Adjustment of thickness of a film with (11-20) faces to reach the required electron affinity of LiAlO2 (R-3m)

Target: an electron affinity of 1.68 eV for LiAlO2 (R-3m), tolerance 0.01 eV. Variable: thickness of a film with (11-20) faces. Calculations: PBE0@PBE in GPAW. The geometries used here come from an earlier relaxation with PBEsol. The accessible settings are limited to 5.6, 7, 8.4 and 9.8 Å.

The search starts at 9.8 Å, which gives 1.58 eV. Result of the first run, made at an extreme setting: too low. This leaves settings on one side only. 7 Å is run next and gives 1.68 eV. The target of 1.68 eV is met within tolerance, and the search stops here.